Adjustment of strain along [001] under uniaxial stress to set the band gap of ZrTi2Pb3O9 (Pm)

At which strain along [001] under uniaxial stress does the band gap of ZrTi2Pb3O9 (Pm) come to 3.692 eV, within 0.006 eV? Runs with B3LYP in VASP were made to find out. The structures used here came from an earlier relaxation with r2SCAN. No runs were possible between or beyond the listed settings, which were 0, +0.8, +1.6 and +2.4 %.

A first run at 0 % gave 3.671 eV. With the first run already at the end of the available settings and its result too low, only one side was left to search. The run at +0.8 % followed and gave 3.673 eV. The step had helped but fell short, and a run further on at +2.4 % gave 3.790 eV. Since the target fell between the runs at +0.8 % and +2.4 %, +1.6 % was tried next and gave 3.690 eV. This was within the tolerance, and the search ended after four runs.